This section searches 11 yttrium vacancies for a crystal with a defect formation energy of 1.57 eV, to within 0.30 eV. Each candidate in turn is calculated in UPET 0.3.1 with PET-OMat-S. Earlier calculations give the outward shift of the neighbours of each candidate, as listed in the following table.

| candidate | crystal structure | defect | mean outward shift of neighbours (Å) |
|---|---|---|---|
| YScInN3 | P3m1 | Y vacancy, cell of 23 atoms | 0.1 |
| YMg2 | P6_3/mmc | Y vacancy, cell of 35 atoms | 0.0 |
| YIn3N4 | Pm-3m | Y vacancy, cell of 31 atoms | 0.1 |
| YGa5Co | P4/mmm | Y vacancy, cell of 27 atoms | -0.1 |
| YAl2InN4 | P-42m | Y vacancy, cell of 31 atoms | 0.1 |
| Y2Sc3N5 | R-3m | Y vacancy, cell of 29 atoms | 0.2 |
| YPt3 | Cu3Au type | Y vacancy, cell of 31 atoms | -0.1 |
| YScGaInN4 | P2/m | Y vacancy, cell of 31 atoms | 0.1 |
| YTaO4 | P2_1 | Y vacancy, cell of 23 atoms | 0.2 |
| Y2MgTe4 | P-6m2 | Y vacancy, cell of 27 atoms | 0.0 |
| YScAlN3 | Cm | Y vacancy (site 2 of 2), cell of 23 atoms | 0.1 |

In the search that follows, one guide is the trend seen earlier for yttrium vacancies: where the outward shift of the neighbours is larger, the defect formation energy is mostly higher as well. The search starts with the Y vacancy in Y2Sc3N5. Its defect formation energy is 8.08 eV. With the last value too high, the Y vacancy in YMg2 is taken next, as its outward shift of the neighbours (0.0 Å) is smaller. The calculation yields 1.54 eV. This crystal is the one sought, and the search ends after two runs.